Adjusting the biaxial strain in the (001) plane to reach a required volume per atom of Cd2Sn2TeSe3 (Pmmm)

For Cd2Sn2TeSe3 (Pmmm), the biaxial strain in the (001) plane is sought at which the volume per atom comes to 27.391 Å³ (within 0.030 Å³). Calculations with PBE in VASP 6.6.1 were used for this. The available settings are limited to 0, +0.75, +1.5 and +2.25 %.

The initial run was done at 0 % and yields 26.949 Å³. The value so far is too low. Since stretching a crystal usually gives it more volume, the next run uses +1.5 %, which gives 27.393 Å³. This falls within the tolerance, so the search is complete after two runs. Interpolating between the runs, a value of exactly 27.391 Å³ is estimated at about +1.493 %.